### The volume per atom of LuZn3As2P (P-6m2) as a function of strain along [0001] under uniaxial stress

The task is to find the strain along [0001] under uniaxial stress that brings the volume per atom of LuZn3As2P (P-6m2) to 23.72 Å³ within 0.02 Å³. To this end, calculations were performed with LDA in GPAW. Only the settings -1, -0.5, 0, +0.5 and +1 % are open to calculation in the present work.

The initial run was made at 0 % and produced 23.63 Å³.

The value obtained so far is too low. Since stretching a crystal usually gives it more volume, the next run was made at +1 %, which gives 23.82 Å³.

A straight line through the last two runs reaches the target at about +0.47 %. The nearest available setting is +0.5 %, which gave 23.72 Å³.

The tolerance is met, and the search is accordingly closed.